The task is to find, among 12 crystals that contain hafnium, one with a transverse speed of sound of 3.91 km/s, within 0.06 km/s. Candidates are calculated one by one with SevenNet-l3i5+D3(BJ) in SevenNet. We start from known values. Earlier calculations give the following volume per atom for the candidates:

```json
[
  {"candidate": "ZrHfO4 (Cmmm)", "volume per atom (Å³)": 12.86},
  {"candidate": "HfS2 (Pa-3)", "volume per atom (Å³)": 20.04},
  {"candidate": "HfSiSn2O8 (Cmm2)", "volume per atom (Å³)": 11.23},
  {"candidate": "Ba2Hf7S16 (R-3)", "volume per atom (Å³)": 22.18},
  {"candidate": "Y2HfTiO7 (Cm)", "volume per atom (Å³)": 15.57},
  {"candidate": "SrHf2PbO6 (Fm-3m)", "volume per atom (Å³)": 14.06},
  {"candidate": "Y2HfTiO7 (Imma)", "volume per atom (Å³)": 12.41},
  {"candidate": "MgHfTiO5 (C2/m)", "volume per atom (Å³)": 12.35},
  {"candidate": "ZrHf2Si3O12 (P1)", "volume per atom (Å³)": 16.65},
  {"candidate": "HfZnO3 (C2/m)", "volume per atom (Å³)": 12.46},
  {"candidate": "HfZn2SnO6 (R3)", "volume per atom (Å³)": 11.60},
  {"candidate": "ZrHfO4 (Pmmn)", "volume per atom (Å³)": 11.27}
]
```

The choice rests on earlier results for crystals that contain hafnium. In these, the transverse speed of sound mostly falls as the volume per atom rises.

ZrHf2Si3O12 is calculated first. It gives 1.91 km/s.

Since the result is too low, the next candidate has a smaller volume per atom. This is HfSiSn2O8, with 11.23 Å³. Its result: 3.89 km/s.

This is the crystal that was sought.